Exercise: search 12 crystals that contain gallium for a formation energy of -0.390 eV/atom. The tolerance is 0.060 eV/atom. We calculate one candidate at a time with PBEsol in Quantum ESPRESSO. Each candidate's mean atomic mass is given below. These values are known before the search begins.

| candidate | mean atomic mass (u) |
|---|---|
| YScGaN3 (P3m1) | 40.9 |
| Ga2SbAs (R3m) | 84.0 |
| GaNi3Ag3Bi (Pmm2) | 97.3 |
| Ga2CuSiN4 (P-6m2) | 35.9 |
| Y2Sc4AlGaN8 (P1) | 35.4 |
| Al2GaAs2P (P3m1) | 50.8 |
| Al2GaSb2P (P3m1) | 66.4 |
| ScAlGa2O6 (P4/mmm) | 30.7 |
| Sc3GaIn2N6 (P2/m) | 43.2 |
| GaInBP3 (Imm2) | 48.0 |
| Al6GaAs7 (I-4m2) | 54.0 |
| GaIn5Sb3As3 (Cm) | 102.8 |

For crystals that contain gallium, earlier results link the mean atomic mass to the formation energy. A higher mean atomic mass mostly comes with a higher formation energy. The search follows this trend. A first calculation for YScGaN3 yields a formation energy of -1.303 eV/atom. The last result lies below the target. We pick Ga2SbAs, since its mean atomic mass of 84.0 u is higher. Its result is -0.185 eV/atom. The last result lies above the target. We pick Al2GaSb2P, since its mean atomic mass of 66.4 u is lower. Its result is -0.205 eV/atom. We are above the target. We therefore move to a lower mean atomic mass. The candidate Al6GaAs7 has 54.0 u and gives -0.418 eV/atom. The tolerance is met. We have found the crystal after four runs.